Among 11 crystals that contain cadmium, one with a band gap of 0.4 eV, within 0.1 eV, is sought. Calculations use PBE in GPAW 26.7.0, one candidate per run. Geometries come from an earlier relaxation with PBEsol. The candidates, with their known mean atomic mass:

| candidate | mean atomic mass (u) |
|---|---|
| CdS (P6_3mc) | 72.23 |
| MgZn4Cd3O8 (P3m1) | 46.94 |
| Cd5HgTe6 (P-3m1) | 127.35 |
| SrCd2P2 (P-3m1) | 74.88 |
| ZnCdGeO4 (Imma) | 44.92 |
| MgCdAs2O7 (C2) | 36.23 |
| Li4Cd2SiGeO8 (Pm) | 30.08 |
| Mg3CdF8 (Pmmm) | 28.11 |
| Y2CdSe4 (P-6m2) | 86.59 |
| Cd3Te2Se (P3m1) | 111.90 |
| CdCu3S4 (Amm2) | 53.91 |

For crystals that contain cadmium, earlier results link a higher mean atomic mass to a smaller band gap in most cases. This trend guides which candidate comes next.

Cd5HgTe6 is calculated first and gives 0.0 eV. The result is below target. Next is Y2CdSe4, with a lower mean atomic mass of 86.59 u, giving 1.2 eV. From a straight line through the last two points, the target lies at a mean atomic mass of roughly 113.76 u. Cd3Te2Se, with 111.90 u, comes closest and gives 0.4 eV. With this result inside the tolerance, this crystal is the answer. The search ends.